## Tuning the volume per atom of SrSnB2O6 (R-3) by biaxial strain in the (0001) plane

Problem: for SrSnB2O6 (R-3), which biaxial strain in the (0001) plane brings the volume per atom to 12.37 Å³ within 0.02 Å³? Each trial is a PBE calculation in ABINIT 10.8.3. Only the settings 0, +1, +2 and +3 % can be used for runs.

The first run, at 0 %, gives 12.26 Å³. The value is too low. We know that stretching a crystal usually gives it more volume, so +2 % is the setting to try, and it yields 12.47 Å³. The last two runs, joined by a straight line, meet the target at about +1.0 %. At +1 %, the nearest setting, the result is 12.36 Å³. Close enough to 12.37 Å³, within the tolerance. Done.